The volume per atom of Co3Ir (P-6m2) was calculated with UPET 0.3.1 at the PET-OMat-S level for several values of the biaxial strain in the (0001) plane, until a value of 11.897 Å³ was reached within 0.030 Å³. Only the settings -2, -1, 0, +1 and +2 % could be sampled in the calculations.

A first run at +1 % gave 12.238 Å³.

The value obtained so far was too high. Since stretching a crystal usually gives it more volume, the search moved to 0 %, which gave 12.077 Å³.

Linear estimation from the last two runs gives approximately −1.1 %. The calculation was therefore performed at −1 %, the nearest setting available, and gave 11.909 Å³.

With this value, the target is reproduced within the tolerance, and the search was terminated.